# Which strain along [100] under uniaxial stress gives YSc2In2N5 (Imm2) the mean nearest-neighbour distance we want?

Using SevenNet-l3i5 in SevenNet, I look for the strain along [100] under uniaxial stress at which the mean nearest-neighbour distance of YSc2In2N5 (Imm2) equals 2.2963 Å, within 0.0008 Å. Runs are available at -1, -0.5, 0, +0.5 and +1 % and at no other setting.

At 0 %, the first result is 2.3050 Å. With the value too high, I look at what we know: stretching a crystal usually moves its atoms apart. This points me to -1 %, and that run gives 2.2966 Å. This is within the tolerance of the target, so I stop here after two runs.